At which biaxial strain in the (111) plane does CoSi (CsCl type) have a mean nearest-neighbour distance of 2.3366 Å, within 0.0040 Å? We answer this question with PBE calculations in VASP. We can only run the calculations at 0, +1.2, +2.4 and +3.6 %.

At 0 %, our first run yields 2.4113 Å. I start at one end of the range, and the result is too high. This leaves settings on one side only. With +2.4 %, the value becomes 2.3575 Å. From a linear estimate based on the last two runs, we expect the target near +3.3 %. We run at +3.6 %, the closest available setting, and obtain 2.3376 Å. The search stops here, with three runs in total, because this value matches 2.3366 Å closely enough.